## Finding the strain along [010] under uniaxial stress that gives WMo3N4 (P2/m) the volume per atom I want

Which strain along [010] under uniaxial stress brings the volume per atom of WMo3N4 (P2/m) to 10.029 Å³, within 0.005 Å³, can be answered with PET-OMat-S calculations in UPET, and that is what was done here. Runs are only possible at -1, -0.5, 0, +0.5 and +1 %, so the answer has to come from one of those settings.

The first run, at 0 %, gives 10.082 Å³. At this point the result is too high. We know that stretching a crystal usually gives it more volume, so the search moves to −0.5 %, and that run gives 10.054 Å³. A straight line through the last two runs reaches the target at about −0.95 %. The nearest available setting is −1 %, which gives 10.028 Å³. That meets the target within the tolerance, so we can stop here.